**Among crystals of three elements: a crystal with a target maximum zone-centre phonon frequency without LO shift**

A maximum zone-centre phonon frequency without LO shift of 216 cm⁻¹ is wanted, within 20 cm⁻¹. The candidates are 12 crystals of three elements. Each is calculated in turn, with MACE-MPA-0 in MACE. For each candidate, volume per atom has already been calculated. The results are given in the table.

```
candidate,structure,volume per atom (Å³)
ZrTiN,Pmn2_1,14.3
HgZnTe2,R3m,33.3
Ti2TaC2,P6_3/mmc,12.8
Ti2SiC,Pmmn,13.0
Ni5Pd3Si8,Pm,13.1
In2PbO4,Cc,19.5
Co2RhIr,P2/m,13.4
Li6CS,P-6m2,12.1
Y2CdSe4,spinel,29.9
MnSbO3,R3m,13.3
NiPdSi2,Pm,13.4
ScBN2,P4/mmm,9.2
```

Earlier results for crystals of three elements show that those with a larger volume per atom mostly have a lower maximum zone-centre phonon frequency without LO shift. This is used to guide the choice.

First, ZrTiN is calculated. The result is 476 cm⁻¹. The result is too high. A larger volume per atom is therefore sought. Y2CdSe4 is chosen (29.9 Å³), and it gives 205 cm⁻¹. This is the crystal that was looked for, and the search ends.